Search of single layers for a wanted effective electron mass

Which of these 11 single layers has an effective electron mass of 0.485 mₑ, give or take 0.020 mₑ? One candidate at a time, PBEsol calculations in FLEUR answer that. The crystal structures had been relaxed with r2SCAN before these calculations. From earlier calculations, the minimum direct gap of each candidate is already known:

```json
[
  {"candidate": "ScGeBiSe4", "minimum direct gap (eV)": 1.1},
  {"candidate": "PbI2", "minimum direct gap (eV)": 2.8},
  {"candidate": "BaSb2Te4", "minimum direct gap (eV)": 1.2},
  {"candidate": "Ga2TeSe", "minimum direct gap (eV)": 1.2},
  {"candidate": "CaI2", "minimum direct gap (eV)": 4.4},
  {"candidate": "PdS2", "minimum direct gap (eV)": 1.6},
  {"candidate": "AlN", "minimum direct gap (eV)": 3.7},
  {"candidate": "GaInTe2", "minimum direct gap (eV)": 1.3},
  {"candidate": "GaN", "minimum direct gap (eV)": 2.6},
  {"candidate": "BaIn2Te4", "minimum direct gap (eV)": 0.8},
  {"candidate": "CdBr2", "minimum direct gap (eV)": 3.2}
]
```

Earlier results for single layers show that those with a larger minimum direct gap mostly have a larger effective electron mass, which helps guide the choice.

I began with ScGeBiSe4 and got an effective electron mass of 0.225 mₑ. To bring the value up, GaN is next, as its minimum direct gap is larger (2.6 eV). The result is 0.241 mₑ. With the last result too low, AlN follows (minimum direct gap 3.7 eV, which is larger), and it gives 0.493 mₑ. With that, the search is over, since this crystal meets the target within tolerance.